At which pressure does WO3 (Pbcn) reach a minimum direct gap of 1.619 eV, to within 0.005 eV? This is settled by PBEsol calculations run in the unnamed plane-wave code. Only 0, 4, 8 and 12 GPa are available as settings for the runs.

A first run is made at 0 GPa and gives 1.398 eV.

Undershoot on run one, taken at the limit of the settings. Moving inward to 8 GPa, the value is 1.609 eV.

Going further in the same direction, to 12 GPa, gives 1.636 eV, since the last step did not go far enough.

Between the neighbouring settings 8 GPa and 12 GPa the result passes 1.619 eV, but neither run lands within tolerance. Best available is 8 GPa (1.609 eV). Interpolating linearly gives about 9.5 GPa.